Question: at which share of S replaced by Te does Zn2SeS (P-4m2) reach a mean nearest-neighbour distance of 2.3961 Å, to within 0.0090 Å? The answer comes from PBEsol calculations run in VASP. We only have calculations at 0, 33.3, 66.7 and 100 %, so those are the settings to choose from.

The search begins at 66.7 %, with a result of 2.4243 Å. That is too high, and one run doesn't show which way to go, so a second run follows at 0 %. It gives 2.3600 Å. Drawing a straight line through the last two results puts the target near 37 %. The nearest setting we can use is 33.3 %, with a result of 2.3807 Å. This search has no setting that works. The target of 2.3961 Å sits between the results for 33.3 % and 66.7 %, which are next to each other among the available settings, and neither is close enough. Of the two, 33.3 % comes nearest with 2.3807 Å. A linear interpolation gives about 45 % for the target.